**Choosing the strain along [110] under uniaxial stress that gives ZrHfO4 (P-4m2) a wanted band gap**

At which strain along [110] under uniaxial stress does the band gap of ZrHfO4 (P-4m2) come to 3.94 eV, within 0.02 eV? This is answered with calculations in FLEUR MaX-R8.1, using LDA. The structures used here were not relaxed with the same method. Their relaxation had been done with PBE. The only settings that can be computed are 0, +1, +2 and +3 %.

The search starts at 0 %. The result is 4.15 eV.

With the starting setting at the edge of what is available and its result above the target, the search can only proceed in one direction. It moves to +2 %, where the calculation returns 3.95 eV. The result lies within the tolerance. The search took two runs in total.